I looked for a crystal among 9 crystals of space group P2 with a band gap of 4.471 eV, within 0.200 eV, calculating the band gap for one candidate at a time with r2SCAN in the unnamed code. For reference, the candidates and their volume per atom, known from earlier calculations, are:

| candidate | volume per atom (Å³) |
|---|---|
| MgZrTa2O8 | 11.6 |
| Hg6TeSe3S2 | 27.5 |
| Hf3SnO8 | 12.2 |
| HfSn3O8 | 12.0 |
| YScNb2O8 | 12.0 |
| TaVSi4 | 13.5 |
| Mn2Fe2Ni7Pt5 | 12.8 |
| Hf3SnSe8 | 25.5 |
| ZrTaVSi6 | 14.5 |

In earlier results for crystals of space group P2, the ones whose volume per atom is larger mostly have a band gap that is smaller. This trend, which I apply only within crystals of space group P2, guided the choice. For the first candidate, HfSn3O8, the calculation gives 3.030 eV. The value is below the target. Moving to a smaller volume per atom, I calculated MgZrTa2O8, whose volume per atom is 11.6 Å³, and found 4.398 eV. With this result, the crystal meets the target value 4.471 eV, and no further candidates were needed.